Among 12 films with (110) faces, a crystal with an ionisation energy of 5.148 eV, within 0.100 eV, is sought. Each ionisation energy comes from a PBE calculation in VASP 6.6.1, done one candidate after another. Relaxation of the structures had been done with PBEsol in advance. From earlier calculations, the band gap is known for every candidate:

```
candidate     crystal structure                     film  band gap (eV)
GeSn(110)           zinc blende         10.8 Å, H-capped           0.51
MgSiN2(110)               I-42d                   11.4 Å           2.69
HgTe(110)                     –  12 Å, Te at the surface           0.41
BN(110)                       –    8 Å, B at the surface           2.45
InAs(110)           zinc blende                    6.5 Å           0.40
BP(110)             zinc blende                   16.0 Å           0.37
ScPO4(110)             I4_1/amd                    7.0 Å           4.19
SrTe(110)             rock salt                    7.0 Å           1.00
MgV2O6(110)                C2/m                   13.0 Å           2.23
InP(110)            zinc blende                   10.4 Å           1.07
SrZnTe2(110)                  –   9 Å, Zn at the surface           0.20
HfSiO4(110)            I4_1/amd                    4.7 Å           4.04
```

In earlier results for films with (110) faces, crystals with a larger band gap mostly show a higher ionisation energy, and the candidates are chosen accordingly. The first candidate is HgTe(110), with an ionisation energy of 4.790 eV. Too low. Next comes SrTe(110), whose band gap is larger at 1.00 eV, and it gives 3.758 eV. Contrary to the rule of thumb, the value for SrTe(110) is further from the target, so more than band gap matters. The search proceeds. Since the result is too low, BN(110) is chosen for its larger band gap (2.45 eV). It gives 6.577 eV. Since the result is too high, InP(110) is chosen for its smaller band gap (1.07 eV). It gives 5.164 eV. The search is complete, since this crystal's result is within the tolerance.